## Memo: share of Al replaced by In needed to reach a target volume per atom for AlN (wurtzite)

Target: a volume per atom of 14.29 Å³ for AlN (wurtzite), within 0.30 Å³. The setting varied is share of Al replaced by In, and the volume per atom is calculated with PBEsol using the unnamed code. Runs are available only at 0, 25, 50, 75 and 100 %.

The first run, at 100 %, gives 15.48 Å³. The first run used the setting at one end of the range, and its value came out too high. Only settings on one side remain, so 50 % is next. It gives 12.80 Å³.

Drawing a straight line through the last two results puts the target near 78 %. At 75 %, the nearest setting available, the result is 14.11 Å³. The result meets the target (14.29 Å³) within tolerance. Search complete.

Below is the complete list of runs, kept in the order they were performed.

```json
[
  {"share replaced (%)": 100, "volume per atom (Å³)": 15.48},
  {"share replaced (%)": 50, "volume per atom (Å³)": 12.80},
  {"share replaced (%)": 75, "volume per atom (Å³)": 14.11}
]
```